# Which of the crystals of space group P4/mbm has the density of states near the Fermi level I am after

Question for this entry: which of the 15 crystals of space group P4/mbm reaches a density of states near the Fermi level of 1.12 states/eV per atom (within 0.03 states/eV per atom)? Each candidate gets its own r2SCAN calculation in the unnamed code. Listing the volume per atom of each candidate, taken from calculations done before:

| candidate | volume per atom (Å³) |
|---|---|
| Ca3Hg2 | 30.16 |
| Th3Al2 | 27.56 |
| Zr2WSi2 | 17.03 |
| V3B2 | 9.77 |
| Ti2RuSi2 | 14.52 |
| Ti2PdSi2 | 14.71 |
| Hf3Ga2 | 19.11 |
| Hf3Si2 | 17.93 |
| Zr2TaGe2 | 18.36 |
| Th3Si2 | 25.72 |
| Nb3B2 | 12.69 |
| Nb2CrB2 | 11.41 |
| TiNb2Si2 | 15.53 |
| Ta2CrB2 | 11.28 |
| LiRh2Si2 | 13.37 |

Earlier results for crystals of space group P4/mbm show that those with a larger volume per atom mostly have a higher density of states near the Fermi level. I use this to choose the next candidate.

1. For Ti2PdSi2, the first candidate, the result is 0.48 states/eV per atom.
2. Below target. Next candidate: Th3Al2, volume per atom 27.56 Å³, which is larger. It gives 1.11 states/eV per atom.

This is within tolerance, so the search ends here after two runs.